Aim of this experiment: find, among 16 crystals that contain scandium, one with an effective electron mass of 0.642 mₑ (tolerance 0.020 mₑ). Method: SCAN in VASP 6.6.1, one candidate after the other. The crystal structures had been relaxed with PBEsol before these calculations. The following table gives, for each candidate, the band gap as found in earlier calculations.

| candidate | band gap (eV) |
|---|---|
| Y2ScGaN4 (R3m) | 1.0 |
| La3YSc4O12 (Im-3m) | 3.1 |
| Y2ScAlN4 (R3m) | 0.6 |
| ScAl2N3 (I-4m2) | 2.9 |
| ScAlGaInS6 (R3) | 2.1 |
| ScInN2 (P-6m2) | 0.6 |
| La2ScAlO6 (Fm-3m) | 3.7 |
| Sc3GaIn3N7 (R3m) | 1.0 |
| ScInN2 (R3m) | 1.6 |
| LaScCdO4 (I4mm) | 1.2 |
| ScAlGaN3 (P3m1) | 1.8 |
| ScNbPb2O6 (Fm-3m) | 2.9 |
| ScGaN2 (R-3m) | 1.2 |
| Sc2AlInN4 (R-3m) | 1.8 |
| ScInN2 (R-3m) | 1.4 |
| NaScO2 (R-3m) | 4.6 |

Earlier results for crystals that contain scandium show that those with a larger band gap mostly have a larger effective electron mass. This guides the choice of the next candidate. For ScInN2 (P-6m2), the first candidate, the effective electron mass is 0.134 mₑ. We are below the target and go to a larger band gap: the calculation for La3YSc4O12, with a band gap of 3.1 eV, yields 0.631 mₑ. That meets the target of 0.642 mₑ, so the search stops with this crystal.